# Matching a required minimum direct gap across crystals that contain germanium

Which of the 11 crystals that contain germanium has a minimum direct gap of 1.06 eV, within 0.10 eV? To answer this, candidates were calculated one after another with MS2 in GPAW. The structures were not relaxed in this step but had already been optimised with PBE.

The following table gives the known mean atomic mass of each candidate.

\begin{tabular}{lrr}
\hline
candidate & structure & mean atomic mass (u) \\
\hline
Ga2Ge2O7 & Fd-3m & 36 \\
GeO2 & Pa-3 & 35 \\
SiGe & wurtzite & 50 \\
Si3Ge3N8 & P-6 & 30 \\
ZrSi5Ge6 & P3m1 & 56 \\
In2Ge2O7 & Fd-3m & 44 \\
SiGe & zinc blende & 50 \\
SiGeO4 & Cmmm & 27 \\
TiGeO3 & Amm2 & 34 \\
TiGe2O6 & C2 & 32 \\
SiGe & R-3m & 50 \\
\hline
\end{tabular}

For crystals that contain germanium, previous calculations indicate that those with a higher mean atomic mass mostly have a smaller minimum direct gap, and the next candidate was chosen on this basis.

The search started with GeO2, yielding 0.92 eV. Since the value was too low, TiGe2O6 was calculated next, its mean atomic mass of 32 u being lower. The result was 4.43 eV. The result lies above the target. The next candidate, TiGeO3, has a higher mean atomic mass (34 u) and gave 2.60 eV. The search was therefore concluded without a match. The results, taken together with the guiding rule, place the mean atomic mass of the sought crystal between 34 u and 35 u, whereas no remaining candidate lies in that interval. Of the crystals examined, GeO2 came nearest, with 0.92 eV.